**Volume per atom of FeHO2 (C2/c) as a function of pressure**

The search described here concerns the pressure at which the volume per atom of FeHO2 (C2/c) attains 8.375 Å³, allowing a deviation of 0.020 Å³. It relies on calculations with PBEsol, run in GPAW. Calculations can be performed only at the following settings: 0, 2, 4 and 6 GPa.

A first calculation is carried out at 0 GPa and returns 8.655 Å³. It is known that pressure lowers the volume per atom. As the value at this stage is too high, the search proceeds to 4 GPa, which gives 8.434 Å³. The last two runs, joined by a straight line, indicate the target at roughly 5.1 GPa. The closest setting that can be used is 6 GPa, where the result is 8.332 Å³. Although the results for the adjacent settings 4 GPa and 6 GPa enclose the target of 8.375 Å³, both lie outside the tolerance. Of the two, 6 GPa gives the closer value, 8.332 Å³. On a linear interpolation the target would be reached at about 5.2 GPa.